### Solution sheet: band gap of crystals of space group C2/c that contain oxygen

Task: among 11 crystals of space group C2/c that contain oxygen, find one with a band gap of 3.59 eV, within 0.10 eV. Each candidate is calculated in turn with LDA in GPAW. All structures had been relaxed with PBEsol first. That is a different method from the one used here. The table below gives the known mean atomic mass of each candidate.

| candidate | mean atomic mass (u) |
|---|---|
| ZnCdSi2O6 | 33.0 |
| NaTiAgO3 | 37.8 |
| Ta2O5 | 63.1 |
| LiAuO2 | 59.0 |
| KNaTiO3 | 26.3 |
| SbO2 | 51.3 |
| NaMgBO3 | 17.7 |
| LiSbO2 | 40.2 |
| CaZnSi2O6 | 25.8 |
| NaVO3 | 24.4 |
| BiSbO4 | 65.8 |

Among crystals of space group C2/c that contain oxygen, earlier results link mean atomic mass and band gap. A higher mean atomic mass mostly means a smaller band gap. We pick candidates on that basis.

LiSbO2 is calculated first. Its band gap is 0.52 eV. That is too low. So a crystal with a lower mean atomic mass is next: NaMgBO3, with 17.7 u. It gives 3.64 eV. This crystal fits. The search stops here.